### Screening films with (11-20) faces for a target ionisation energy

This section follows a search through 11 films with (11-20) faces for an ionisation energy of 5.15 eV, with a tolerance of 0.09 eV, where each candidate was calculated in turn with r2SCAN+rVV10 in the unnamed code.

Known from earlier work, the band gap of each candidate appears in the table below.

| candidate | crystal structure | film | band gap (eV) |
|---|---|---|---|
| Si2Ge(11-20) | P3m1 | 5.8 Å, H-capped | 1.72 |
| InGaZnO4(11-20) | R3m | 6.7 Å | 2.10 |
| Si3PbC4(11-20) | P3m1 | 8.1 Å | 0.38 |
| BaMg2As2(11-20) | P-3m1 | 8.9 Å | 1.66 |
| Al2PN(11-20) | P3m1 | 8.7 Å | 1.50 |
| Y2ScGaN4(11-20) | R3m | 8.2 Å | 0.98 |
| ZnS(11-20) | wurtzite | 3.8 Å | 3.61 |
| Cs2TiBr3Cl3(11-20) | R3m | 7.4 Å | 2.16 |
| BeCdTeSe(11-20) | P3m1 | 12.5 Å | 2.05 |
| Si5Ge(11-20) | P3m1 | 7.8 Å, H-capped | 1.40 |
| Si3Ge(11-20) | R3m | 3.9 Å, H-capped | 2.38 |

For films with (11-20) faces, previous results indicate that the ionisation energy is mostly higher when the band gap is larger, and the search made use of this.

The search begins with Si5Ge(11-20), which gives an ionisation energy of 4.82 eV. The value is too low, which points to a crystal with a larger band gap, and BaMg2As2(11-20), whose band gap is 1.66 eV, yields 4.21 eV. With BaMg2As2(11-20), the value moves away from the target rather than toward it, so the band gap cannot be the whole story. The search therefore continues. Being too low, the result leads to Si3Ge(11-20), a candidate with a larger band gap of 2.38 eV. Its calculation gives 5.18 eV. This is the crystal that was sought, and the search ends here.